Task: find the biaxial strain in the (100) plane that gives Ba2ScVN4 (P4mm) a volume per atom of 15.50 Å³, within 0.03 Å³. The answer comes from PET-OMAD-S calculations done in UPET. The available settings are -3.6, -2.4, -1.2 and 0 %, and no others can be run.

The search starts at 0 %. The result is 15.86 Å³.

The current result is too high, and stretching a crystal usually gives it more volume. The search therefore continues with -2.4 %, which gives 15.52 Å³.

This is within the tolerance, and the search ends after two runs.